# Finding the number of layers that gives GaTe (P6_3/mmc) the wanted band gap

Our question is this: which number of layers brings the band gap of GaTe (P6_3/mmc) to 0.32 eV, to within 0.06 eV? To find out, we run calculations with PBE+D3 in CP2K. Before these calculations, the crystal structures had been relaxed with a different method, PBE+D3(BJ). One practical point before we go on: calculations can be done only at 1, 2, 3 and 4 layers.

Our first run is at 3 layers. It gives 0.49 eV.
The result is too high, but a single run does not show which way to move. A second run at 1 layer gives 1.51 eV.
That moved the value away from the target. So we turn around and try 4 layers, which gives 0.34 eV.
This falls within the tolerance, so the search is finished.